Finding the pressure at which ScB2 (P6/mmm) reaches a target entropy at 298 K

Calculations with PET-OMAD-S in UPET 0.3.1 were used to determine the pressure at which ScB2 (P6/mmm) attains an entropy at 298 K of 11.62 J/(K·mol of atoms), within 0.10 J/(K·mol of atoms). Within this study, runs can be made at 0, 5, 10, 15 and 20 GPa and at no other setting.

A first calculation at 5 GPa results in 11.14 J/(K·mol of atoms).

The value falls short of the target, and with a single run the direction is unknown. At 15 GPa, a second calculation gives 10.07 J/(K·mol of atoms).

From a straight line through the two most recent points, the target lies at roughly 0.5 GPa. At 0 GPa, the closest setting available, we obtain 11.66 J/(K·mol of atoms).

No further settings were tried, as this value falls within the tolerance. The search thus required three runs.